The question was which of 10 crystals of space group Cmcm comes to a mean nearest-neighbour distance of 2.6447 Å, within 0.0300 Å. I calculated the mean nearest-neighbour distance one candidate at a time with PBEsol in GPAW.

Below is a table of the candidates with their mean atomic mass, known in advance.

```
candidate  mean atomic mass (u)
ZrH4                       19.1
ScBiSeO2                   73.0
SnSbClO2                   61.6
HfNi                      118.6
BaTe2O6                    54.3
Y2HfO5                     54.5
PbTe                      167.4
TaSbO5                     54.7
CsRbPt3S4                 103.5
Ag2AuCl3                   86.5
```

In earlier results for crystals of space group Cmcm, the ones with a higher mean atomic mass mostly have a larger mean nearest-neighbour distance too, so I picked candidates with that in mind.

1. The first candidate was ZrH4, with a mean nearest-neighbour distance of 1.9363 Å.
2. That is too low, so next I took a crystal with a higher mean atomic mass: Ag2AuCl3, whose mean atomic mass is 86.5 u. It gave 2.5698 Å.
3. The last two results, joined by a straight line, point to a mean atomic mass of about 94.5 u. Among the remaining crystals CsRbPt3S4 is closest, with 103.5 u, and it gave 2.6259 Å.

That makes this crystal the one being looked for, and the search stops here.